# A target Young's modulus among crystals that contain tin

Calculations with MACE-MPA-0 in MACE 0.3.16 are used to find which of 11 crystals that contain tin reaches a Young's modulus of 197.6 GPa, within 7.0 GPa. We go through the candidates one by one. For every candidate, the formation energy is already known from earlier calculations. Here they are.

```
candidate,structure,formation energy (eV/atom)
LiAlSn2O6,R3,-2.143
GeSn6C,Pm,0.328
HfSi2SnO8,Pm,-2.623
CrSn2,P6_422,0.330
CdSnO3,C2/m,-1.506
GeSn2C,Pmn2_1,0.493
Sn3Te2S,P-3m1,-0.331
BaNaNbSnO6,F-43m,-2.446
SrSc2SnO6,R3,-2.971
Na2SnO3,Cmcm,-1.743
Ag2AuSn,Amm2,-0.054
```

Among crystals that contain tin, a higher formation energy has mostly gone with a lower Young's modulus in earlier results. This helps us decide which candidate to try. We begin with HfSi2SnO8. Its Young's modulus comes out as 309.8 GPa. We are above the target, so the next crystal should have a higher formation energy. CdSnO3 fits, with -1.506 eV/atom, and gives 70.4 GPa. A linear estimate from the last two results points to a formation energy of about -2.099 eV/atom. Among the remaining crystals, LiAlSn2O6 is closest at -2.143 eV/atom, and it yields 193.2 GPa. The result lies within the tolerance, so we have found the crystal we wanted after three runs.